### Which of the crystals of space group R-3m reaches a given elastic constant C12

We calculate the elastic constant C12 of 11 crystals of space group R-3m one by one with PET-MAD-S 1.6 in UPET 0.3.1 until one reaches 51.6 GPa within 5.0 GPa. For each candidate, the volume per atom is already known from earlier calculations:

| candidate | volume per atom (Å³) |
|---|---|
| LiAgCl2 | 19.297 |
| Nb5C2N3 | 11.172 |
| LuAgS2 | 20.685 |
| HgPbTe2 | 31.696 |
| HfTi2Nb2N5 | 10.487 |
| LiSbTe2 | 28.282 |
| PtSn3S8 | 22.988 |
| HgPbS2 | 23.818 |
| NaSbF4 | 14.132 |
| HgPbSe2 | 26.546 |
| GeSn4Te5 | 31.327 |

For crystals of space group R-3m, earlier results link a larger volume per atom to a mostly lower elastic constant C12, and the search relies on this link. We calculate GeSn4Te5 first and obtain 17.1 GPa. The result is too low. A smaller volume per atom points to HgPbSe2, with 26.546 Å³, and the calculation gives 52.3 GPa. This crystal is the one the search looks for, so it ends here.